One candidate at a time, PBE+D3(BJ) calculations in CP2K 2026.2 are used to find which of 9 crystals of space group Pm that contain arsenic reaches a lattice parameter b of 4.17 Å, to within 0.01 Å. Already available for all candidates is the mean atomic mass:

<table>
<tr><th>candidate</th><th>mean atomic mass (u)</th></tr>
<tr><td>AlIn3As2N2</td><td>69</td></tr>
<tr><td>Ga3InAs3P</td><td>72</td></tr>
<tr><td>Al3InAs2P2</td><td>51</td></tr>
<tr><td>GaInAs2</td><td>84</td></tr>
<tr><td>Al4SbAs2P</td><td>51</td></tr>
<tr><td>Al3InAs3P</td><td>56</td></tr>
<tr><td>Ga5InSb2AsP3</td><td>73</td></tr>
<tr><td>AlGaSbAs</td><td>73</td></tr>
<tr><td>GaAlAs2</td><td>62</td></tr>
</table>

Earlier results for crystals of space group Pm that contain arsenic show that those with a higher mean atomic mass mostly have a larger lattice parameter b. This trend, which holds for crystals of space group Pm that contain arsenic, was used to guide the choice. The search begins with GaAlAs2, which gives 4.02 Å. Too low. Next is Ga5InSb2AsP3, whose mean atomic mass is higher (73 u). Result: 4.10 Å. By the linear estimate, the mean atomic mass should be about 83 u. Nearest among the remaining crystals: GaInAs2, 84 u, giving 4.17 Å. This matches the target within the tolerance, and the search ends with this crystal.